## The pressure at which Ca4SbBr2N (I-4m2) reaches a target lattice parameter a

We look for the pressure at which the lattice parameter a of Ca4SbBr2N (I-4m2) reaches 5.72 Å within 0.01 Å, and answer this with PBEsol calculations in VASP. Calculations are possible at 0, 1, 2, 3 and 4 GPa and at no intermediate or further settings.

A first calculation at 0 GPa gives 5.80 Å. So far the result is too high, and pressure usually shortens the lattice parameters. The search therefore continues with 1 GPa and obtains 5.76 Å. A straight line through the two latest results crosses the target near 2.0 GPa. We therefore calculate at 2 GPa, the nearest setting, and get 5.72 Å. With this value inside the tolerance, no further run is needed.